The question is which biaxial strain in the (0001) plane brings the volume per atom of ScInN2 (R3m) to 14.68 Å³, within 0.03 Å³. It is answered by PBEsol calculations carried out with VASP. Runs are available at -1.6, -0.8, 0, +0.8 and +1.6 % and at no intermediate or further settings.

Starting at 0 %, the calculated value is 14.83 Å³. It is known that stretching a crystal usually gives it more volume. With the current value too high, this points to −0.8 % as the next setting. The run gave 14.69 Å³. This is sufficiently close to the target of 14.68 Å³, so the search ends after two runs.